The task is to find the biaxial strain in the (001) plane at which the mean nearest-neighbour distance of ZnCdPb6Se8 (P2/m) reaches 2.892 Å, within 0.002 Å. Calculations with PBE in GPAW answer this. Calculations are available only at -3, -1.5, 0, +1.5 and +3 %.

A first calculation at 0 % yields 2.867 Å. This is below the target. A second point is needed to see the trend. At +1.5 % the value is 2.826 Å. The straight line through the last two points gives −0.9 %. The nearest possible setting is −1.5 %. There the value is 2.889 Å. The direction is right, the step too short. The next setting is −3 %. It yields 2.893 Å. This value is close enough to the target. The search is complete.